**Finding the biaxial strain in the (001) plane that gives Si2Sn (I-4m2) a target density**

We look for the biaxial strain in the (001) plane at which Si2Sn (I-4m2) has a density of 4.14 g/cm³, within 0.01 g/cm³, using LDA calculations in CP2K 2026.2. Calculations are available only at the following settings: -2.25, -1.5, -0.75 and 0 %.

A first calculation at 0 % yields 4.10 g/cm³. So far the result is too low. It is known that stretching a crystal usually lowers its density. The search therefore continues with -1.5 % and obtains 4.18 g/cm³. The linear estimate from the last two runs is about -0.75 %. We take -0.75 %, the nearest setting available, and obtain 4.14 g/cm³. Here the result meets the tolerance, and the search ends.